Target: a mean nearest-neighbour distance of 2.704 Å for InAuSeS (R3m), within 0.003 Å. Calculations with PBE in VASP 6.6.1 search over pressure. Only the settings 0, 2, 4 and 6 GPa are available for runs.

The search starts at 6 GPa and gets 2.686 Å. It is known that pressure usually brings the atoms closer together. With the current value too low, the next setting is 2 GPa, giving 2.725 Å.

The last two runs, joined by a straight line, point to about 4.2 GPa. 4 GPa is the closest available and gives 2.704 Å. This is within tolerance of the target, 2.704 Å, and the search ends after three runs.